Using the unnamed code with rVV10, I determine at which share of Ge replaced by Pb the volume per atom of GeSe (R-3m) is 25.1 Å³, to within 0.4 Å³. The protocol allows runs at 0, 25, 50, 75 and 100 % and at no other settings.

My first calculation is at 25 %, with a result of 27.4 Å³.

The value is above the target, and one run does not show the direction. A second run at 75 % gives 30.9 Å³.

Since the last step moved away from the target, I turn to 0 %. The result is 25.2 Å³.

That meets the target of 25.1 Å³ within the tolerance, and the search ends after three runs.